The goal is to find the number of layers that brings the minimum direct gap of B4PN3 (R-3m) to 3.325 eV, with a tolerance of 0.030 eV. Each run is an r2SCAN calculation in GPAW. The crystal structures had been relaxed with r2SCAN+D3(BJ) before these calculations. The settings you can choose from are 1, 2, 3 and 5 layers, and nothing in between can be run.

At 3 layers, the first calculation gives 3.436 eV. That is too high. One run does not show which way to go, so the second run is at 2 layers. It gives 3.618 eV.

The direction was wrong. A run on the other side, at 5 layers, gives 3.313 eV. That is close enough to the target of 3.325 eV, and we stop after three runs.